The aim is to find, among 14 crystals that contain tellurium, one with a basal-plane lattice thermal conductivity at 300 K of 10.71 W/(m K) (tolerance 0.40 W/(m K)). Each candidate is calculated in turn with PBEsol in the unnamed code.

Each candidate already has a calculated Debye temperature from earlier work. These are the values:

| candidate | structure | elastic Debye temperature (K) |
|---|---|---|
| GaAgTe2 | I-42d | 187 |
| Zn5Cd2Te6S | R3m | 205 |
| Mg2Cd2HgTe5 | R3m | 160 |
| GaCuHg2Te4 | I-4 | 175 |
| Zn5Te2Se3 | R3m | 250 |
| ZnCd3Te2Se2 | P3m1 | 183 |
| MgHg2Te3 | P3m1 | 144 |
| Hg4Te3Se | P-4m2 | 138 |
| MgCd3Te2Se2 | P3m1 | 170 |
| CuGeAsTe | R3m | 208 |
| Pb8Te4SeS3 | R-3m | 201 |
| Cd4HgTe3Se2 | R3m | 160 |
| Cd3HgTe2Se2 | P3m1 | 157 |
| Zn5Te2Se2S | R3m | 259 |

Previous results for crystals that contain tellurium say that a higher Debye temperature mostly means a higher basal-plane lattice thermal conductivity at 300 K, at least within this group. The search relies on that. The first run, for Mg2Cd2HgTe5, gives 2.63 W/(m K). Since the value is too low, a higher Debye temperature is needed. Zn5Te2Se3, with 250 K, gives 10.80 W/(m K). This crystal meets the target within the tolerance. Total: two runs.